Finding the share of Mg replaced by Cd that gives MgZnO2 (P3m1) the wanted density

Target: a density of 5.74 g/cm³ for MgZnO2 (P3m1), within 0.10 g/cm³, to be reached by adjusting the share of Mg replaced by Cd. Runs use PBEsol in GPAW 26.7.0. The settings open to us are limited to 0, 33.3, 66.7 and 100 %.

First run at 33.3 % gives 5.03 g/cm³.

Too low. With one point the direction is unknown, so the next run is at 0 %, giving 4.26 g/cm³.

A straight line through the last two runs reaches the target at about 64 %. The nearest available setting is 66.7 %, which gives 5.71 g/cm³.

This is within the tolerance, so the search ends.